The question here is which biaxial strain in the (0001) plane brings the mean nearest-neighbour distance of NbMoN2 (P-3m1) to 2.216 Å within 0.003 Å, and we address it with PET-MAD-S 1.6 in UPET. Only the settings -3, -1.5, 0, +1.5 and +3 % were available for the calculations, and any answer must be drawn from them.

At −3 %, the initial run gives 2.158 Å. The value so far was too low. Because stretching a crystal usually moves its atoms apart, the next run used 0 %, which gave 2.185 Å.

From the last two runs, a linear estimate puts the target at roughly +3.4 %. At +3 %, the closest setting available, the result is 2.214 Å. That is close enough to the target of 2.216 Å, and the search is complete after three runs.